## Hf2N2O (C2/m): the biaxial strain in the (001) plane required for a prescribed band gap

The aim was to find the biaxial strain in the (001) plane that brings the band gap of Hf2N2O (C2/m) to 3.17 eV, within a tolerance of 0.01 eV, on the basis of HSE06@PBE calculations carried out in GPAW. Structural relaxation preceded these calculations and was done with r2SCAN. Runs can be carried out only at -2, -1, 0, +1 and +2 %, with no intermediate settings.

At 0 %, the initial run returns 3.22 eV.

This is too high, and since a single run does not show which direction to take, a second run was made at −1 %, giving 3.17 eV.

Since this is within the tolerance, the search is complete after two runs.